A crystal with the target elastic constant C33 among crystals of space group P6_3mc

Among 15 crystals of space group P6_3mc, I searched for one whose elastic constant C33 equals 340 GPa to within 4 GPa, using LDA calculations in CP2K, one candidate at a time. Each candidate's mean nearest-neighbour distance was already available from earlier calculations. I list them here.

```
candidate  mean nearest-neighbour distance (Å)
ZnHgSe2                                 2.4751
ZnHgS2                                  2.3528
SnC                                     2.1448
HgZnTe2                                 2.6594
SnSe2                                   2.7014
GaInS2                                  2.4131
CsSnAs                                  2.9580
SnS2                                    2.5558
ZnPbTe2                                 2.7063
RbSnAs                                  2.9067
CaHgSO                                  2.2793
MoTeSe                                  2.5838
In2TeSe                                 2.7191
GaInSeS                                 2.4765
Al2TeSe                                 2.5317
```

For crystals of space group P6_3mc, earlier calculations show that the elastic constant C33 mostly falls as the mean nearest-neighbour distance rises: a larger mean nearest-neighbour distance usually comes with a lower elastic constant C33. This guided my choice.

Starting with Al2TeSe, I obtain 33 GPa.

The value is below the target. Moving to a smaller mean nearest-neighbour distance, I calculated SnC, whose mean nearest-neighbour distance is 2.1448 Å, and found 338 GPa.

The search therefore ends here, with this crystal as the one sought.